**The density of MgGa2O4 (spinel) as a function of biaxial strain in the (001) plane**

The question is at which biaxial strain in the (001) plane the density of MgGa2O4 (spinel) reaches 5.208 g/cm³, within 0.007 g/cm³. Calculations with PBEsol in VASP answer it. Calculations are available only at -3, -2, -1 and 0 %, so the answer must be chosen from these settings.

At 0 %, the starting point, the result is 5.169 g/cm³. It is known that stretching a crystal usually lowers its density. The present value is too low, so the search moves to -1 % and obtains 5.210 g/cm³. This meets the target of 5.208 g/cm³ within the tolerance, and no further runs are needed. Interpolation between the runs puts the exact value of 5.208 g/cm³ at about -0.95 %.